The question is which of 10 films that contain gallium has a surface energy of 0.55 J/m², within 0.05 J/m². The surface energy is calculated one candidate at a time with PBEsol in Quantum ESPRESSO 7.5. For each candidate, the mean nearest-neighbour distance is already available from earlier calculations. These values are collected in the following table.

```
candidate          crystal structure    film  mean nearest-neighbour distance (Å)
Y2AlGaN4(010)                     Cm   3.5 Å                               1.8979
Sc3Ga2N5(110)                 I4/mmm   8.8 Å                               2.1216
GaAlN2(010)                   Pmc2_1   5.4 Å                               1.8344
Sc2GaN3(10-10)                 P-3m1  10.8 Å                               2.0466
Ga2InAs3(110)                 Cmc2_1  12.0 Å                               2.4601
AlGa2AsP2(010)                    Cm   5.9 Å                               2.3570
LiGaO2(11-20)                   R-3m   7.3 Å                               1.9292
ZnGaTlO4(11-20)                  R3m   5.1 Å                               1.9437
Ga5Sb2As2P(11-20)                R3m   4.1 Å                               2.4154
GaInN2(11-20)                   P3m1   5.0 Å                               1.9402
```

For films that contain gallium, earlier results link the mean nearest-neighbour distance and the surface energy. Where the mean nearest-neighbour distance is larger, the surface energy is mostly lower. This guides the selection.

We start with LiGaO2(11-20). The calculation gives 1.66 J/m².

The value is above the target. The next candidate needs a larger mean nearest-neighbour distance. AlGa2AsP2(010) has 2.3570 Å and gives 0.91 J/m².

The target is lower than this result. A candidate with a larger mean nearest-neighbour distance is therefore chosen. Ga2InAs3(110), at 2.4601 Å, gives 0.52 J/m².

This is the crystal that was looked for. No further candidates need to be checked.